Which of 11 crystals that contain germanium has a minimum direct gap of 2.670 eV, within 0.200 eV, is determined with r2SCAN in the unnamed code, the minimum direct gap being calculated for one candidate at a time. The volume per atom of each candidate is known from earlier calculations and is listed below.

```
candidate     structure  volume per atom (Å³)
ZnAg2GeTe4          I-4                 30.54
Sr2SiGeN4           I-4                 13.71
Si5GeN8              Pm                 10.70
GeSe2             I-42d                 28.20
ThGeO4           I4_1/a                 12.77
Sc2SiGeO7            Cm                 11.97
Ag2HgGeSe2S2       Fmm2                 24.83
Si4GeC              P-1                 16.79
Si2Ge3SnN8           Pm                 12.35
GeSnTe2            R-3m                 29.38
HgGeS              P3m1                 26.40
```

The choice is guided by earlier results for crystals that contain germanium, in which those with a larger volume per atom mostly have a smaller minimum direct gap.

1. Sc2SiGeO7 is calculated first and yields 5.180 eV.
2. As the value is too high, Ag2HgGeSe2S2 is calculated next, its volume per atom being larger at 24.83 Å³. The result is 0.217 eV.
3. A volume per atom of about 18.47 Å³ is estimated for the target by a straight line through the last two points. Si4GeC, with 16.79 Å³, comes nearest and yields 0.842 eV.
4. As the value is too low, Si2Ge3SnN8 is calculated next, its volume per atom being smaller at 12.35 Å³. The result is 2.788 eV.

This crystal is therefore the one sought, and the search is ended.